**Which of the crystals that contain ruthenium has the volume per atom we need**

The question was which of 10 crystals that contain ruthenium has a volume per atom of 13.300 Å³, to within 0.200 Å³. I calculated the volume per atom for one candidate at a time with rSCAN in GPAW 26.7.0.

The mean atomic mass of each candidate, which was already available, is shown in the table that follows.

```
candidate              mean atomic mass (u)
TiRu (CsCl type)                      74.47
Al2CuRu (P4/mmm)                      54.64
NbMnRu2 (Heusler)                     87.50
AlCuRu (half-Heusler)                 63.87
AlRu (WC type)                        64.03
Lu2CoRu5B4 (Cmmm)                     79.79
ScFe2RuO6 (R3)                        35.37
NiRu (R-3m)                           79.88
HfRu (CsCl type)                     139.78
ZrRu (CsCl type)                      96.15
```

Earlier results for crystals that contain ruthenium show that those with a higher mean atomic mass mostly have a larger volume per atom, and I used that to guide the choice.

The search began with AlRu, giving 13.856 Å³. Too high, so I moved to a crystal with a lower mean atomic mass, namely Al2CuRu (54.64 u), which gave 13.174 Å³. So this is the crystal in question, and the search ended after two runs.